Which of 10 crystals that contain tantalum has a density of states near the Fermi level of 0.248 states/eV per atom, within 0.050 states/eV per atom? To answer this, candidates are calculated one after another using PBE in GPAW.

The candidates and their mean nearest-neighbour distance, as obtained in earlier calculations, are tabulated below.

| candidate | structure | mean nearest-neighbour distance (Å) |
|---|---|---|
| Hf2Ta3C5 | C2/m | 2.251 |
| TaRuW | P3m1 | 2.741 |
| HfTaVC3 | P3m1 | 2.196 |
| Ta3VSi4 | Pmm2 | 2.604 |
| TaCrSe4 | Cmmm | 2.511 |
| Ta3V3GaGe | R3 | 2.563 |
| HfTa | P4/mmm | 2.949 |
| Ta2Ga3 | P4/m | 2.676 |
| Ta4Ge3C | Pm | 2.367 |
| ScTaC2 | P6_3/mmc | 2.254 |

The choice is guided by earlier results for crystals that contain tantalum, in which a larger mean nearest-neighbour distance usually accompanies a higher density of states near the Fermi level.

First to be calculated is Ta2Ga3, with a density of states near the Fermi level of 0.494 states/eV per atom. Since the result is above the target, TaCrSe4 is chosen next for its smaller mean nearest-neighbour distance of 2.511 Å. Its result is 0.417 states/eV per atom. The result lies above the target. The next choice, Ta4Ge3C, has a smaller mean nearest-neighbour distance of 2.367 Å and gives 0.510 states/eV per atom. The result for Ta4Ge3C moved away from the target, against the rule of thumb, so the mean nearest-neighbour distance is evidently not the only factor. The search continues. With the value above the target, a candidate with a smaller mean nearest-neighbour distance is needed, and Hf2Ta3C5 (2.251 Å) gives 0.266 states/eV per atom. That matches the target of 0.248 states/eV per atom to within tolerance, so this crystal is the one sought, found after four runs.